This search concerns W4SeS7 (P3m1): which biaxial strain in the (0001) plane gives a maximum zone-centre phonon frequency without LO shift of 435.42 cm⁻¹, within 0.60 cm⁻¹? Each run is a PBE+D3(BJ) calculation in the unnamed plane-wave code. Only the settings 0, +0.8, +1.6 and +2.4 % are available, so the search is limited to these values.

First setting: +2.4 %. Result: 423.00 cm⁻¹. The value from the first run, made at the extreme setting, is too low. With only one direction left, we take +0.8 % next. The result is 431.26 cm⁻¹. A straight line through the last two runs reaches the target at about -0.01 %. The nearest available setting is 0 %, which gives 435.14 cm⁻¹. The value lies within the tolerance of the target, so no further runs are needed.

Here is every run from the steps above, listed in the order we made them.

```
strain (%)	max. phonon at Γ, no LO shift (cm⁻¹)
2.4	423.00
0.8	431.26
0	435.14
```